### Solving for strain along [0001] under uniaxial stress at a prescribed mean nearest-neighbour distance of Al2Cu4Pt (R3m)

The strain along [0001] under uniaxial stress is sought at which the mean nearest-neighbour distance of Al2Cu4Pt (R3m) comes to 2.6024 Å, within 0.0010 Å. The mean nearest-neighbour distance is calculated with EAM in LAMMPS. Restriction: the setting is limited to -1.6, -0.8, 0, +0.8 and +1.6 %.

The first run is at -0.8 % and gives 2.5976 Å. It is known that stretching a crystal usually moves its atoms apart. With the value too low, the search moves to 0 %, which gives 2.6021 Å. That meets the target of 2.6024 Å within the tolerance, so no further run is needed.